This section searches for the biaxial strain in the (001) plane that gives Ca2GeO4 (I4/mmm) a density of 4.21 g/cm³, within 0.01 g/cm³, using PET-OMat-S in UPET. Calculations are available only at the following settings: -1.5, -0.75, 0, +0.75 and +1.5 %.

A first run at 0 % yields 4.25 g/cm³. The next run uses +0.75 %. It was chosen because the value so far is too high and because stretching a crystal usually lowers its density. The result is 4.21 g/cm³. This meets the target within the tolerance, and the search is complete after two runs.